**Search among crystals of two elements for a target minimum direct gap**

Calculations with revTPSS in VASP 6.6.1 are made for one candidate at a time to find which of 10 crystals of two elements has a minimum direct gap of 1.0 eV to within 0.2 eV. All structures were first relaxed with PBEsol and then used as input. The known mean atomic mass of each candidate is listed below.

```
candidate  structure  mean atomic mass (u)
SnC         wurtzite                    65
SnO2          rutile                    50
TiO2            Pnma                    27
Y2O3           P-3m1                    45
In5Cl9          R-3c                    64
SiSn        wurtzite                    73
SiO2          P3_121                    20
SiO2          rutile                    20
Ga2O3           R-3c                    37
GeO2          rutile                    35
```

Earlier results for crystals of two elements show that those with a higher mean atomic mass mostly have a smaller minimum direct gap. This guides the choice of candidates. Starting with SiO2 (P3_121), the calculated minimum direct gap is 6.3 eV. This is too high, so a crystal with a higher mean atomic mass is next: SiSn, with 73 u. It gives 0.2 eV. Linear estimate from the last two points: mean atomic mass about 66 u. The closest remaining candidate is SnC, at 65 u, which yields 0.9 eV. That matches the target of 1.0 eV, so this crystal is the one sought. The search is complete after three runs.